Among 14 crystals that contain indium, we look for a band gap of 1.003 eV within 0.090 eV, computing each candidate with MS2 in VASP. We take the crystal structures as relaxed with PBE and do not relax them again.

The mean atomic mass is already known for every candidate. The table lists it:

| candidate | mean atomic mass (u) |
|---|---|
| InAu2PdSn (P3m1) | 146.78 |
| AlGa3In2N6 (Cm) | 45.82 |
| In2AsP (Cm) | 83.88 |
| Al3Ga2InP6 (Cm) | 43.42 |
| AlGaIn2O6 (P-6m2) | 42.23 |
| AlInAg2 (Pmm2) | 89.39 |
| Al2In3Sb3As2 (R3m) | 91.35 |
| Mg2AlGaIn2O8 (Pm) | 35.92 |
| Ga3In2Sb2As3 (Imm2) | 90.71 |
| MnInNiSn (F-43m) | 86.79 |
| Ga3In2As3P2 (Imm2) | 72.55 |
| Al5In3O12 (P1) | 33.57 |
| ScAl2InN4 (Pm) | 33.72 |
| Al2GaInO6 (Cm) | 33.45 |

Among crystals that contain indium, a higher mean atomic mass has mostly gone together with a smaller band gap in earlier results, and the search makes use of this. The search opens with InAu2PdSn. Its band gap is 0.000 eV. Since the result is too low, we go to a lower mean atomic mass: Ga3In2Sb2As3, at 90.71 u, gives 0.000 eV. This is too low, so we take a crystal with a lower mean atomic mass next: Ga3In2As3P2, whose mean atomic mass is 72.55 u. It gives 0.482 eV. From a linear estimate through the last two points, the target lies at a mean atomic mass of about 52.92 u. AlGa3In2N6, at 45.82 u, comes closest and returns 0.987 eV. This crystal is the one the search looks for, and the search ends after four runs.